Runs with LDA in FLEUR MaX-R8.1 determine at which biaxial strain in the (110) plane the density of states near the Fermi level of Rh (fcc) comes to 1.399 states/eV per atom, within 0.007 states/eV per atom. Geometries come from a prior relaxation with r2SCAN. No settings other than -2, -1, 0, +1 and +2 % are available for runs.

Starting at 0 % gives 1.323 states/eV per atom. This is too low, and one run does not show which way to go. A second run at -1 % gives 1.293 states/eV per atom.

The last two runs, joined by a straight line, put the target at about +2.5 %. The run at +2 %, nearest available, gives 1.404 states/eV per atom. This meets the target within the tolerance. The search ends after three runs.